## Finding the biaxial strain in the (100) plane that gives Si3Ge (Fmm2) the wanted volume per atom

We want the biaxial strain in the (100) plane that brings the volume per atom of Si3Ge (Fmm2) to 21.7 Å³, allowing 0.1 Å³ either way. Calculations with PBE in VASP settle this. We can only run the calculation at -2, -1, 0, +1 and +2 %.

We start at 0 %, which gives 22.4 Å³. The value so far is too high. Since stretching a crystal usually gives it more volume, the next setting to try is -2 %, which gave 21.7 Å³. That is inside the tolerance for a target of 21.7 Å³, so we stop after two runs.